### Log: band gap of TiSiO4 (P2) as a function of biaxial strain in the (010) plane

I am searching for the biaxial strain in the (010) plane that brings the band gap of TiSiO4 (P2) to 3.63 eV, within 0.01 eV. Each run is a PBE calculation in GPAW 26.7.0. I can only run the calculations at 0, +1, +2 and +3 %.

At 0 % the result is 3.88 eV. My starting point was already at the end of the range, and the result there was too high. That leaves only one direction to go, so the next run was +2 %, which gave 3.72 eV. The linear estimate from the last two runs is about +3.1 %. I used +3 %, the closest setting, and got 3.63 eV. This is within tolerance, so the search ends after three runs.

For the record, these are all the runs in the order they were made.

| strain (%) | band gap (eV) |
|---|---|
| 0 | 3.88 |
| 2 | 3.72 |
| 3 | 3.63 |